At which strain along [110] under uniaxial stress does the volume per atom of La2MnCoSi2 (P-4m2) reach 19.521 Å³, within 0.020 Å³? PBEsol calculations in Quantum ESPRESSO 7.5 answer this. Runs are possible at 0, +1.2, +2.4 and +3.6 %, and at no other setting.

We begin with +3.6 %. The result is 19.633 Å³.

We know that stretching a crystal usually gives it more volume. With the current value too high, this points to +1.2 %, which yields 19.403 Å³.

A linear estimate puts the target at about +2.4 %. The closest available setting is +2.4 %, which yields 19.515 Å³.

We accept this result, since it falls within the tolerance around the target 19.521 Å³. The search ends after three runs.